**The minimum optical phonon frequency of HfSnSe3S (P3m1) as a function of the pressure**

We look for the pressure that brings the minimum optical phonon frequency of HfSnSe3S (P3m1) to 35.4 cm⁻¹, with a tolerance of 0.7 cm⁻¹. The calculations use PET-OMat-S+D3(BJ) as implemented in UPET. The choice is restricted to the settings 0, 1.5, 3 and 4.5 GPa, since runs are possible at these values only.

Our first run is at 0 GPa and gives 26.8 cm⁻¹. With the first run already at an end of the range and its value too low, there was just one direction left to go. Moving that way to 3 GPa gave 35.5 cm⁻¹. This is close enough to the target of 35.4 cm⁻¹, within the tolerance, and the search ends after two runs.